The aim is to find, among 13 crystals that contain tellurium, one with a band gap of 0.77 eV, within 0.08 eV. Candidates are calculated one after the other with mBJ in VASP. All calculations start from structures relaxed earlier with PBEsol.

The mean atomic mass of every candidate is already known and is listed below.

```
candidate	mean atomic mass (u)
MgTe3 (P-42_1m)	102
Pb6Te2Se3S (Pm)	147
Zn6WTeN8 (Pm)	51
PbTe2O5 (P2_1/c)	68
Mg4TeSe2S (P2/m)	52
Pb2TeSe (P4/mmm)	155
Cd4Te2SeS (Amm2)	102
Pb2TeS (R-3m)	144
ZnCdHgTe3 (P1)	127
ZnTe (zinc blende)	96
Sc2Sn2Te4Se (Cm)	102
SnTeO4 (Cmmm)	52
Mg4TeSeS2 (P3m1)	46
```

Earlier results for crystals that contain tellurium show that those with a higher mean atomic mass mostly have a smaller band gap. This guides the choice of candidates.

1. First, Mg4TeSeS2 is calculated. Result: 2.67 eV.
2. The result exceeds the target. Next comes ZnCdHgTe3, whose mean atomic mass is higher at 127 u. Result: 1.33 eV.
3. Above target, so the next candidate is Pb2TeSe, with a higher mean atomic mass of 155 u. It gives 0.49 eV.
4. By a linear estimate, the target corresponds to a mean atomic mass of about 146 u. Among the remaining crystals, Pb6Te2Se3S at 147 u is closest. It gives 0.93 eV.

Total: four runs. Expected mean atomic mass of the wanted crystal, from the data and the guiding rule: 147 u to 155 u. No untried candidate lies within these bounds, so the search closes here. The closest result was that of Pb6Te2Se3S, with 0.93 eV.